We want the biaxial strain in the (001) plane at which Zr2FeBiTe2 (P-4m2) has an in-plane stress of 3.2 GPa, with a tolerance of 0.4 GPa. Each run is a MACE-MPA-0 calculation in MACE. For this question, the set of allowed settings is fixed: -3, -1.5, +1.5 and +3 %.

The first setting tried is -1.5 %, which gives -2.2 GPa. The next run uses +1.5 % and gives 1.8 GPa. This choice follows from two facts: the value so far is too low, and more stretching needs more tensile stress. A straight line through the last two runs reaches the target at about +2.5 %. The nearest available setting is +3 %, and it gives 3.3 GPa. The result meets the target of 3.2 GPa within the tolerance. The search stops here.